Which of 10 films with (0001) faces had a surface energy of 0.33 J/m², within 0.08 J/m²? To find out, we calculated the surface energy of one candidate at a time, using PBE in GPAW. We began by looking up the mean nearest-neighbour distance of each candidate, which earlier calculations had already provided. These values are collected here.

```
candidate       crystal structure    film  mean nearest-neighbour distance (Å)
Li3Al2(0001)                 R-3m   4.7 Å                                 2.66
Zn(0001)                      hcp   7.4 Å                                 2.66
In2S3(0001)                  R-3c  11.9 Å                                 2.58
Ge3N4(0001)                P6_3/m   6.2 Å                                 1.81
Pb(0001)                      hcp  14.9 Å                                 3.47
AlCo2Si2(0001)              P-3m1  13.9 Å                                 2.32
B6P(0001)                    R-3m   7.9 Å                                 1.73
GeO2(0001)                 P3_121  13.4 Å                                 1.77
WSi2(0001)                 P6_222  13.3 Å                                 2.51
FeCo2(0001)             CdI2 type  12.3 Å                                 2.50
```

Among films with (0001) faces, a larger mean nearest-neighbour distance had mostly gone together with a lower surface energy in earlier results. This pattern helped us decide which candidate to try.

We began with Ge3N4(0001) and obtained a surface energy of 1.86 J/m². Since the value was too high, the next candidate needed a larger mean nearest-neighbour distance. We took Li3Al2(0001) (2.66 Å), which gave 0.75 J/m². The last value was too high, so we looked for a larger mean nearest-neighbour distance. With 3.47 Å, Pb(0001) fit, and it gave 0.33 J/m². This was the crystal we had been looking for, so the search stopped here.